The aim is to find the biaxial strain in the (0001) plane at which AlGaIn2P4 (R3m) attains a mean nearest-neighbour distance of 2.4330 Å, to within 0.0010 Å. Calculations with PET-OMAD-S in UPET 0.3.1 provide the answer. Runs are available at -1.6, -0.8, 0, +0.8 and +1.6 % and at no other settings.

A first run at 0 % returns 2.4215 Å.

The current result is too low, and stretching a crystal usually moves its atoms apart. The next run therefore uses +1.6 % and yields 2.4329 Å.

With this result inside the tolerance, the search concludes.